The aim is to find which of 13 crystals of two elements has a refractive index of 2.09, within 0.03. The refractive index is calculated for one candidate at a time with PBEsol in the unnamed code.

Values of band gap from earlier calculations are collected for all candidates in the following table.

| candidate | band gap (eV) |
|---|---|
| AuBr (I4_1/amd) | 1.636 |
| MgH2 (Pbcn) | 3.400 |
| Lu2O3 (R-3c) | 3.958 |
| MgC2 (C2/m) | 2.153 |
| MgSe (NiAs type) | 2.354 |
| Pb3O4 (Pbam) | 0.927 |
| SrO (P6_3/mmc) | 2.609 |
| MgTe (P4_2/mnm) | 2.341 |
| LiO (P6_3/mmc) | 2.202 |
| TiO2 (C2/m) | 2.808 |
| CO2 (P6_222) | 6.271 |
| Ge3N4 (I-43d) | 1.845 |
| GeO2 (P3_121) | 3.359 |

Among crystals of two elements, a larger band gap has mostly come with a lower refractive index in earlier results. The search used this to decide which candidate to try.

We start with TiO2, which gives a refractive index of 2.46. This is too high, so a crystal with a larger band gap is next: Lu2O3, whose band gap is 3.958 eV. It gives 2.09. The search stopped here, since this crystal gives the required value within the tolerance.